# Search among films with (111) faces for a crystal with a given maximum atomic spin moment

The aim is to find, among 11 films with (111) faces, a crystal whose maximum atomic spin moment is within 0.10 μB of 3.85 μB. Each candidate is calculated in turn with PBEsol in the unnamed plane-wave code. Earlier calculations give the following values of mean nearest-neighbour distance for the candidates.

| candidate | crystal structure | film | mean nearest-neighbour distance (Å) |
|---|---|---|---|
| CoPt3(111) | Cu3Au type | 11.1 Å | 2.66 |
| TiNi2Si3(111) | – | 12 Å, Ti at the surface | 2.32 |
| FeNi3(111) | Cu3Au type | 4.0 Å | 2.39 |
| GaFe3(111) | Cu3Au type | 6.2 Å | 2.49 |
| MnPt6Mo(111) | – | 9 Å, Mo at the surface | 2.66 |
| Fe6PdPt(111) | – | 8 Å, Pd at the surface | 2.55 |
| Ni6CuAg(111) | – | 8 Å, Ag at the surface | 2.43 |
| MnPt3(111) | Cu3Au type | 15.6 Å | 2.72 |
| Fe3Pt(111) | Cu3Au type | 8.5 Å | 2.57 |
| VNi2Si3(111) | – | 12 Å, V at the surface | 2.30 |
| Fe2Ni3Pt3(111) | – | 8 Å, Pt at the surface | 2.45 |

Since earlier results for films with (111) faces show that a larger mean nearest-neighbour distance mostly goes with a larger maximum atomic spin moment, the choice follows this trend. Fe6PdPt(111) comes first and gives 2.80 μB. A larger mean nearest-neighbour distance should raise the result, so CoPt3(111) (2.66 Å) is calculated next, giving 2.05 μB. The result for CoPt3(111) runs against the rule of thumb and lies further from the target, so more than the mean nearest-neighbour distance matters. We continue. Since the result is too low, we turn to a larger mean nearest-neighbour distance and take MnPt3(111) (2.72 Å). It gives 3.91 μB. MnPt3(111) meets the target with 3.91 μB, after three runs.